### Search for a prescribed minimum optical phonon frequency among crystals of four elements

This search identifies, among 11 crystals of four elements, a crystal whose minimum optical phonon frequency equals 39 cm⁻¹ within 3 cm⁻¹, calculating one candidate at a time (PBE, Quantum ESPRESSO 7.5).

From earlier calculations, the candidates have the following bulk moduli:

```
candidate   structure  bulk modulus (GPa)
Al2GaInSb4      P-4m2                  45
Y2ScAlN4          R3m                 179
MgZnCdO3         P3m1                 103
Cd4PTe2Br        Pmm2                  26
AlInCu2O4        C2/m                 141
AlGaInP3           Cm                  72
Sc3BePS4        P-43m                  80
CsScPBr           R3m                  31
Na2ZnGeO4        C2/m                 110
ScGaIn2O6       P-6m2                 156
Al2InP2N         P3m1                  86
```

Guided by earlier results, in which crystals of four elements with a higher bulk modulus mostly show a higher minimum optical phonon frequency, the search proceeds accordingly.

For AlGaInP3, the first candidate, the minimum optical phonon frequency is 81 cm⁻¹.

The result exceeds the target. Next is Cd4PTe2Br, with a lower bulk modulus of 26 GPa, which yields 24 cm⁻¹.

Since the value lies below the target, we turn to Al2GaInSb4, whose bulk modulus is higher at 45 GPa. It gives 41 cm⁻¹.

This crystal meets the target of 39 cm⁻¹, ending the search after three runs.